At which pressure does the lattice parameter a of CoSi2 (fluorite) come to 5.2799 Å, within 0.0030 Å? I tried to answer this with r2SCAN calculations in GPAW 26.7.0. I could only run the calculations at 0, 2, 4 and 6 GPa, so the answer has to come from those settings.

I started at 0 GPa and got 5.3314 Å. So far the value was too high. It is well established that pressure usually shortens the lattice parameters, so the next setting to try was 2 GPa, and it gave 5.3138 Å. Drawing a straight line through the last two results, I expect the target near 5.9 GPa. I ran the closest available setting, 6 GPa, and got 5.2808 Å. This falls within the tolerance, and I stopped there.